How the biaxial strain in the (001) plane is chosen to give Y2TaNbO8 (C2) a wanted in-plane stress

For Y2TaNbO8 (C2), an in-plane stress of -1.93 GPa is wanted, with a tolerance of 0.30 GPa. The biaxial strain in the (001) plane is changed from run to run, and the in-plane stress is calculated each time with SevenNet-l3i5 in SevenNet. For this question, the settings at which runs can be carried out are -2, -1, +1 and +2 %, and no others.

At +1 %, the first run gives 1.67 GPa. A value that is too high has been obtained. As more stretching needs more tensile stress, the next run is made at -2 %. This run yields -4.12 GPa. If a straight line is drawn through the last two results, the target is reached at about -0.9 %. The run is made at the nearest available setting, -1 %, and gives -1.93 GPa. The difference from the target, -1.93 GPa, is now within the tolerance, so the search can be ended.